### Which of the crystals of three elements has the wanted formation energy

The aim is to find, among 12 crystals of three elements, one with a formation energy of -1.9447 eV/atom, within 0.0800 eV/atom. Candidates are calculated one by one with PBE in SIESTA.

Each candidate's mean atomic mass, known beforehand, is given below.

| candidate | mean atomic mass (u) |
|---|---|
| Sc6FeSb2 (P-62m) | 63 |
| In2SbAs (I-42m) | 107 |
| VIr3O6 (R3) | 72 |
| Cs2AuF4 (I4/mmm) | 77 |
| ScTaO4 (Pnc2) | 48 |
| Al3InP4 (R3m) | 40 |
| TiTa2W (C2/m) | 148 |
| MnCdSe2 (R-3m) | 81 |
| In2CdO4 (spinel) | 58 |
| Zr2Ti3N5 (C2/m) | 40 |
| ZrHfN (Pmn2_1) | 95 |
| TaNb3N4 (Pmm2) | 64 |

In earlier results for crystals of three elements, mean atomic mass and formation energy mostly rise together. A candidate with a higher mean atomic mass is therefore expected to have a higher formation energy.

1. For TiTa2W, the first candidate, the formation energy comes out as -0.0052 eV/atom.
2. Since the value is too high, MnCdSe2 is tried next for its lower mean atomic mass of 81 u. It gives -0.4627 eV/atom.
3. The result exceeds the target, so a crystal with a lower mean atomic mass follows. Zr2Ti3N5, with 40 u, gives -1.9166 eV/atom.

This is the crystal that was looked for, so the search ends.